Searching crystals that contain tantalum for a given transverse speed of sound

The question: which of 10 crystals that contain tantalum has a transverse speed of sound of 2.127 km/s, within 0.050 km/s? We calculate the transverse speed of sound with PET-OMat-S in UPET, one candidate at a time. Here is the volume per atom for each candidate, taken from earlier calculations.

| candidate | structure | volume per atom (Å³) |
|---|---|---|
| TiTaAl2Co4 | P4/mmm | 12.67 |
| TaAlNiRu | P4mm | 14.23 |
| TaW2Mo2 | C2/m | 16.36 |
| TaCu3SeS3 | R3m | 21.62 |
| Ti2TaVO8 | Pmmm | 11.14 |
| TaSbO5 | Pmc2_1 | 14.14 |
| TaNbWC3 | I4mm | 11.05 |
| TaNbC2 | C2 | 12.33 |
| TaNb2Ge6 | C222 | 16.48 |
| TaVO4 | P-42_1m | 11.52 |

Earlier results for crystals that contain tantalum show that those with a larger volume per atom mostly have a lower transverse speed of sound. We use this to guide the choice. First up is TaNb2Ge6, with a transverse speed of sound of 3.210 km/s. Too high, so we move to a larger volume per atom and try TaCu3SeS3 (21.62 Å³), which gives 2.117 km/s. That matches 2.127 km/s within the tolerance, so this crystal is our answer.